The ionisation energy is to be calculated with PBEsol in Quantum ESPRESSO, one crystal at a time, until one of 9 films with (100) faces that contain arsenic is found with a value of 4.61 eV, within 0.03 eV.

The mean nearest-neighbour distance of each candidate is known from earlier calculations and is listed in the table below.

<table>
<tr><th>candidate</th><th>crystal structure</th><th>film</th><th>mean nearest-neighbour distance (Å)</th></tr>
<tr><td>BaCa2As2(100)</td><td>Cmc2_1</td><td>4.6 Å</td><td>2.92</td></tr>
<tr><td>GaInAs2(100)</td><td>Pmn2_1</td><td>8.3 Å</td><td>2.49</td></tr>
<tr><td>Al3GaInAs5(100)</td><td>Imm2</td><td>8.1 Å</td><td>2.46</td></tr>
<tr><td>In5Sb2As3(100)</td><td>I-4m2</td><td>6.7 Å</td><td>2.69</td></tr>
<tr><td>Al2BSbAs2(100)</td><td>Imm2</td><td>5.8 Å</td><td>2.23</td></tr>
<tr><td>AlInAs2(100)</td><td>Pmn2_1</td><td>6.2 Å</td><td>2.49</td></tr>
<tr><td>Ga3As2P(100)</td><td>Imm2</td><td>4.0 Å</td><td>2.34</td></tr>
<tr><td>Ga3AsP2(100)</td><td>I-4m2</td><td>7.8 Å</td><td>2.35</td></tr>
<tr><td>B3Sb2As(100)</td><td>Imm2</td><td>3.6 Å</td><td>2.05</td></tr>
</table>

Among films with (100) faces that contain arsenic, a larger mean nearest-neighbour distance has mostly gone together with a lower ionisation energy in earlier results. The search uses this as a guide.

The first run is for B3Sb2As(100) and gives 5.03 eV. The value is too high. We move to a larger mean nearest-neighbour distance and take Al2BSbAs2(100) (2.23 Å), which gives 5.14 eV. The rule of thumb fails for Al2BSbAs2(100), whose result moved away from the target. The mean nearest-neighbour distance is not all that counts, and further candidates are tried. Because the last result exceeds the target, Al3GaInAs5(100) is taken next for its larger mean nearest-neighbour distance of 2.46 Å. Its result is 5.06 eV. The result lies above the target, which points to a larger mean nearest-neighbour distance. The next candidate is In5Sb2As3(100), with 2.69 Å, and it gives 4.60 eV. The result matches the target of 4.61 eV within the tolerance, and this crystal is the one sought. The search ends after four runs.